Matching a target formation energy within crystals that contain chlorine

Which of 10 crystals that contain chlorine has a formation energy of -0.321 eV/atom, within 0.040 eV/atom? The formation energy is calculated with rVV10 in the unnamed code, one candidate at a time. Values of volume per atom, known from earlier calculations, are as follows for each candidate.

| candidate | structure | volume per atom (Å³) |
|---|---|---|
| Cu2GeCl6 | R-3 | 22.0 |
| HgH4C3NCl2 | P-1 | 13.8 |
| FeNi2Br5Cl | P3m1 | 23.5 |
| ZrCu2Cl6 | R-3 | 23.2 |
| PdH12C12N2Cl4 | P-1 | 11.5 |
| RbKAl2Cl8 | Cmmm | 26.3 |
| Cd2FeBr5Cl | P3m1 | 27.2 |
| NiH12C12N2Cl4 | P-1 | 11.2 |
| PdIClO8 | R3 | 14.8 |
| PtH12C12N2Cl4 | P-1 | 11.6 |

For crystals that contain chlorine, earlier results suggest that a larger volume per atom usually comes with a lower formation energy, so the choice follows that trend.

For ZrCu2Cl6, chosen first, the result is -1.374 eV/atom.

This is too low, so a crystal with a smaller volume per atom is taken next: NiH12C12N2Cl4, with 11.2 Å³. It gives -0.265 eV/atom.

Linear estimate from the last two results: the target should lie at a volume per atom near 11.8 Å³. The closest remaining candidate is PtH12C12N2Cl4, with 11.6 Å³. Its result is -0.254 eV/atom.

The rule of thumb fails for PtH12C12N2Cl4, whose result moved away from the target. The volume per atom is a guide, not a complete description, and further candidates are needed. A candidate with a larger volume per atom should bring the value down. The next one is HgH4C3NCl2, whose volume per atom is 13.8 Å³, and it gives -0.306 eV/atom.

Its result lies within the tolerance, so this is the crystal that was looked for.